The question addressed here is at which pressure the lattice parameter a of SrRuO3 (I4/mcm) equals 5.5303 Å to within 0.0030 Å. Calculations with BEEF-vdW in VASP 6.6.1 are used to answer it. The available runs are restricted to the settings 0, 1.5, 3 and 4.5 GPa.

A first calculation at 0 GPa gives 5.5833 Å. As the current value is too high and pressure usually shortens the lattice parameters, the search moves to 3 GPa. The result there is 5.5471 Å. Drawing a straight line through the two most recent results gives about 4.4 GPa for the target. The run at 4.5 GPa, the nearest available setting, gives 5.5299 Å. The value is within the tolerance of the target, so the search stops here, after three runs in total.

A record of all runs, in the sequence performed, is given in the table below.

| pressure (GPa) | a (Å) |
|---|---|
| 0 | 5.5833 |
| 3 | 5.5471 |
| 4.5 | 5.5299 |